For La2Se2O (P2_1/c), the share of Se replaced by S was sought at which the band gap equals 2.139 eV to within 0.002 eV, using SIESTA with PBE+D3(BJ). The crystal structures used here had previously been relaxed with PBEsol. Only the settings 0, 12.5, 62.5, 87.5 and 100 % can be used for the runs.

The first run, at 100 %, gave 2.268 eV. A value that was too high was obtained with the first run, which used an extreme setting. Settings on one side only are left to be tried. 62.5 % was run next and yielded 2.138 eV. The target of 2.139 eV is thereby met within the tolerance, and the search was stopped.